## A screen of sheets that contain chlorine for a given ionisation energy

We search among 9 sheets that contain chlorine for one with an ionisation energy of 4.897 eV. A difference of 0.100 eV is allowed. Each candidate is calculated in turn with PBE+D3(BJ) in VASP 6.6.1.

For each candidate, earlier calculations provide the band gap. The following table collects them.

| candidate | form | band gap (eV) |
|---|---|---|
| Bi4BrCl3O4 | single layer | 2.7 |
| CuTe2Cl | 2 layers | 0.6 |
| AlAgCl4 | single layer | 3.2 |
| NaBiCl4 | 2 layers | 2.8 |
| InClO | 2 layers | 2.5 |
| MnPbI2Cl2 | 2 layers | 1.8 |
| Bi4AsTe4Cl | single layer | 0.3 |
| HfCdCl6 | single layer | 3.7 |
| Re3S4Cl | 2 layers | 1.4 |

Earlier results hold a useful hint for sheets that contain chlorine. Those with a larger band gap tend to have a higher ionisation energy. So the band gap guides the search.

We begin with HfCdCl6 and obtain 7.961 eV.

This is too high. So we pick a crystal with a smaller band gap: CuTe2Cl, with 0.6 eV. It gives 5.028 eV.

Linear estimate puts the band gap at about 0.5 eV, so Bi4AsTe4Cl (0.3 eV) is next. It gives 4.880 eV.

This crystal meets the target of 4.897 eV. The search ends after three runs.